This workflow searches 14 crystals that contain zirconium for one whose linear thermal expansion coefficient at 300 K equals 9.13 ×10⁻⁶/K to within 0.20 ×10⁻⁶/K, calculating candidates one after another with PBEsol in Quantum ESPRESSO. For each candidate, the Debye temperature is known from previous calculations. The values are as follows.

```
candidate     structure  elastic Debye temperature (K)
ZrZn          CsCl type                          335.3
Zr2NbB6            R-3m                          925.4
Zr2CN              R-3m                          724.4
ZrC           rock salt                          711.8
ZrSO              P2_13                          443.4
Zr2TaB6            R-3m                          821.5
Zr3NbC4           Pm-3m                          736.3
ZrInCu2         Heusler                          335.7
ZrOs          CsCl type                          363.8
ZrTiO4         I4_1/amd                          499.6
Zr3Au             Pm-3n                          303.5
Zr3TiN4           Pm-3m                          723.0
ZrPtSi     half-Heusler                          339.1
Zr3Hg             Pm-3n                          318.0
```

In earlier results for crystals that contain zirconium, crystals whose Debye temperature is higher mostly have a linear thermal expansion coefficient at 300 K that is smaller, which serves as a guide for the selection.

The first candidate is ZrC, whose linear thermal expansion coefficient at 300 K comes out as 5.45 ×10⁻⁶/K.

The result falls short of the target, so the search moves to ZrOs, whose Debye temperature of 363.8 K is lower. It gives 5.55 ×10⁻⁶/K.

With the last result too low, Zr3Hg is chosen next for its lower Debye temperature of 318.0 K. Its calculation gives 8.99 ×10⁻⁶/K.

With this value the crystal meets the requirement, and no further candidates need to be calculated.